Here the task is to tune the strain along [110] under uniaxial stress until the volume per atom of HfO2 (P4_2/nmc) is 10.99 Å³, within 0.01 Å³. The runs are done with r2SCAN in VASP. You can only run the calculation at the following settings: -1.6, -0.8, 0, +0.8 and +1.6 %.

We start at 0 % and get 10.93 Å³.

So far the value is too low. Since stretching a crystal usually gives it more volume, the next run uses +0.8 %, which gives 10.99 Å³. The result is within the tolerance, and the search is finished after two runs.